**Density of NbAu2 (P6/mmm) as a function of pressure**

The aim is to find the pressure at which the density of NbAu2 (P6/mmm) reaches 15.899 g/cm³, within 0.050 g/cm³. This is determined by calculations with LAK in VASP 6.6.1. No settings other than 0, 4, 8 and 12 GPa are accessible to calculation.

A first calculation at 4 GPa gives a value of 15.261 g/cm³.

At this stage the result was too low. It is known that pressure raises the density. Accordingly, the search moved to 12 GPa, where the calculated value was 15.891 g/cm³. This result lies within the tolerance, and the search ended.